### Searching over the biaxial strain in its plane for a chosen film height of ZrHfSe2S2 (single layer)

At what biaxial strain in its plane does ZrHfSe2S2 (single layer) get a film height of 3.31 Å, within 0.01 Å? Calculations with PET-OMat-S+D3(BJ) in UPET answer that. The available runs are at -1, 0, +1 and +2 %, and computing at any other setting was not possible.

First try: 0 %, which gives 3.28 Å.

That is too low, and one run doesn't show which way to go, so the second run is at -1 %. It gives 3.31 Å. That matches 3.31 Å within tolerance, so the search is done.